We search 10 crystals that contain magnesium for one with a minimum direct gap of 5.030 eV to within 0.100 eV, running HSE03 calculations in VASP 6.6.1 one candidate at a time. The crystal structures were relaxed beforehand with LDA. For every candidate, the mean atomic mass is already known and listed here.

```
candidate  structure  mean atomic mass (u)
Mg4CdO5         Immm                    29
MgZnO2            Cm                    30
MgGeO3           R-3                    29
MgTiO3           R-3                    24
MgTiBi2O6         R3                    59
MgSnO3           R-3                    38
MgSiO3           R-3                    20
MgS         wurtzite                    28
Mg4HgO5         Immm                    38
MgHfBi2O6         R3                    72
```

For crystals that contain magnesium, earlier results suggest a simple guide: a higher mean atomic mass usually comes with a smaller minimum direct gap. The search begins with MgS, which gives 4.473 eV. We need to go up, so we try a lower mean atomic mass: MgSiO3 at 20 u, which gives 8.153 eV. Too high. We move to MgTiO3, whose mean atomic mass is higher at 24 u, and get 5.059 eV. With this result within the tolerance, we have found our crystal after three runs in total.